**A search among crystals that contain sulfur for a wanted value of volume per atom**

The aim was to find, among 15 crystals that contain sulfur, a crystal whose volume per atom is 20.7 Å³ to within 0.6 Å³. Each candidate was calculated separately using AM05 in SIESTA 5.4.2.

Below, the candidates are listed with their mean atomic mass, known in advance.

| candidate | structure | mean atomic mass (u) |
|---|---|---|
| Hf2S | P6_3/mmc | 129.68 |
| CsS3Cl | R3m | 52.91 |
| Al6Cd4SO12 | I-43m | 36.33 |
| CaCd2S3 | Cmmm | 60.18 |
| VSnS4 | Cmmm | 49.65 |
| Mg4Se3S | Pm-3m | 45.77 |
| NiS2 | Pa-3 | 40.94 |
| MgPbS2 | P3m1 | 73.91 |
| MnS2 | Pa-3 | 39.69 |
| SnS | WC type | 75.38 |
| Zn3Be2Se2S3 | R3m | 46.83 |
| Mg3Hg3Se5S | Cm | 91.80 |
| NbCu3S4 | P-43m | 51.47 |
| InCuSeS | P-4 | 72.35 |
| RuS2 | Pa-3 | 55.06 |

Earlier results for crystals that contain sulfur show that those with a higher mean atomic mass mostly also have a larger volume per atom, and this is used to guide the choice of candidates.

Starting with CsS3Cl, the result is 40.6 Å³. The value is too high. Moving to a lower mean atomic mass, the next candidate was Al6Cd4SO12, with 36.33 u, and it gave 15.3 Å³. A linear estimate from the last two points places the target near a mean atomic mass of 39.87 u. The closest remaining candidate is MnS2, at 39.69 u, which yielded 13.5 Å³. This result for MnS2 runs against the expected trend, so the mean atomic mass cannot be relied on entirely. Since the result is below the target, I chose a crystal with a higher mean atomic mass, namely NbCu3S4 (51.47 u), which gave 20.5 Å³. With this result, the crystal sought has been found, after four runs.